Among 9 crystals with the Heusler structure, we look for a Fermi velocity of 11.5 ×10⁵ m/s, within 0.2 ×10⁵ m/s. Calculations with MS2 in GPAW test the candidates one after another. The geometry was not relaxed here. That step used PBE beforehand. Each candidate comes with a known mean atomic mass:

<table>
<tr><th>candidate</th><th>mean atomic mass (u)</th></tr>
<tr><td>Ga2AgAu</td><td>111.1</td></tr>
<tr><td>LiIn2Ru</td><td>84.4</td></tr>
<tr><td>LiIn2Pd</td><td>85.8</td></tr>
<tr><td>LiIn2Ir</td><td>107.2</td></tr>
<tr><td>MnNi2Ge</td><td>61.2</td></tr>
<tr><td>AlNi2Ge</td><td>54.2</td></tr>
<tr><td>LiGa2Au</td><td>85.8</td></tr>
<tr><td>Ga2AuPd</td><td>110.7</td></tr>
<tr><td>Ni2RuGe</td><td>72.8</td></tr>
</table>

A rule from earlier results applies to crystals with the Heusler structure. Those with a higher mean atomic mass mostly have a higher Fermi velocity. So the mean atomic mass guides the choice.

The first candidate is Ga2AuPd. Its Fermi velocity comes out at 9.5 ×10⁵ m/s. This falls short. A higher mean atomic mass should help, so Ga2AgAu is tried. Its mean atomic mass is 111.1 u, its result 11.6 ×10⁵ m/s. It meets the tolerance. This crystal is the answer, found after two runs.